## Solution: choosing the strain along [010] under uniaxial stress that gives ZrNb2MoN4 (P2/m) its wanted volume per atom

The task is to find the strain along [010] under uniaxial stress at which ZrNb2MoN4 (P2/m) has a volume per atom of 11.066 Å³, within 0.007 Å³. The runs use MACE-MPA-0 in MACE. Runs can be done only at -1.6, -0.8, 0, +0.8 and +1.6 %.

Starting at 0 %, the result is 11.101 Å³.

Next step: −1.6 %, chosen because the value is too high and stretching a crystal usually gives it more volume. This run gives 11.033 Å³.

Drawing a straight line through the last two results puts the target at about −0.82 %, so −0.8 % is run next and gives 11.066 Å³.

Since this lies within the tolerance of the target value, no further runs are needed.